For SiC (P6_3mc), we seek the strain along [0001] under uniaxial stress giving a volume per atom of 10.263 Å³, with a tolerance of 0.020 Å³, from PBEsol calculations carried out in GPAW. Calculations are available only at -4.5, -3, -1.5 and 0 %.

Starting at 0 %, we obtain 10.390 Å³.

It is known that stretching a crystal usually gives it more volume. As the result was too high, the search moved to −1.5 % and obtained 10.267 Å³. With this, the search for 10.263 Å³ is complete after two runs.